Target for this search: a band gap of 1.5 eV, within 0.1 eV, among 8 crystals of space group I-42d. The candidates are calculated one by one with N12 in VASP 6.6.1.

Earlier calculations provide the volume per atom for every candidate, as given in the following table.

```json
[
  {"candidate": "AlInP2", "volume per atom (Å³)": 22.11},
  {"candidate": "AlAuTe2", "volume per atom (Å³)": 29.50},
  {"candidate": "LiGaSe2", "volume per atom (Å³)": 23.08},
  {"candidate": "MgGeAs2", "volume per atom (Å³)": 24.22},
  {"candidate": "MgGeBi2", "volume per atom (Å³)": 34.52},
  {"candidate": "GaAgSe2", "volume per atom (Å³)": 24.61},
  {"candidate": "AgGaS2", "volume per atom (Å³)": 21.03},
  {"candidate": "MgGeSb2", "volume per atom (Å³)": 30.91}
]
```

In earlier work on crystals of space group I-42d, crystals with a larger volume per atom have mostly shown a smaller band gap. The next candidate is chosen with this in mind.

For MgGeSb2, the first candidate, the calculation gave 0.3 eV. The result falls short of the target. The next candidate is therefore MgGeAs2, whose volume per atom is smaller at 24.22 Å³. Its result was 0.8 eV. As the value is too low, the search moved to a smaller volume per atom, choosing AgGaS2 (21.03 Å³). The calculation gave 1.5 eV. The target is reached with AgGaS2, at 1.5 eV, after three runs.